### Screening crystals that contain selenium for a target density

Among 8 crystals that contain selenium, I looked for one with a density of 5.80 g/cm³ within 0.09 g/cm³, calculating the density with PBE in the unnamed code for one candidate at a time.

The mean atomic mass of each candidate is already known and is listed in the table below.

\begin{tabular}{lr}
\hline
candidate & mean atomic mass (u) \\
\hline
PtSe2 (P4/mmm) & 117.67 \\
SnSe2 (I4\_1/amd) & 92.22 \\
Cd3SeS2 (P6\_3mc) & 80.05 \\
BeSe2 (P-6m2) & 55.65 \\
Mg5Se2 (R-3m) & 39.92 \\
LaSe (rock salt) & 108.94 \\
PdSn2Se5 (P4/mmm) & 92.34 \\
MgCd3Se4 (P4/mmm) & 84.68 \\
\hline
\end{tabular}

Earlier results for crystals that contain selenium show that those with a higher mean atomic mass mostly have a higher density. I used this trend to guide the choice of candidates.

1. The first candidate was PtSe2, for which I obtained a density of 9.35 g/cm³.
2. That is too high. Moving to a lower mean atomic mass, I calculated Cd3SeS2, whose mean atomic mass is 80.05 u, and found 4.88 g/cm³.
3. A linear estimate from the last two results places the target near a mean atomic mass of 87.79 u. The nearest remaining candidate is MgCd3Se4, with 84.68 u, which gave 6.11 g/cm³.

After three runs, the search ends without a match. The results so far, together with the rule that guided the search, place the wanted crystal at a mean atomic mass between 80.05 u and 84.68 u, yet none of the untried candidates falls in that interval. The closest value I obtained was 6.11 g/cm³, for MgCd3Se4.